To establish the biaxial strain in the (001) plane that gives Mg2ZnCdO4 (P4/mmm) a density of 5.66 g/cm³, within 0.02 g/cm³, a series of PBEsol calculations is run in CP2K 2026.2. Calculations are available only at -3, -1.5, 0, +1.5 and +3 %.

A first calculation at 0 % yields 5.57 g/cm³. Because stretching a crystal usually lowers its density, a value that is too low points to -1.5 % as the next setting. This run gives 5.66 g/cm³. This is within the tolerance of the target, and the search ends here.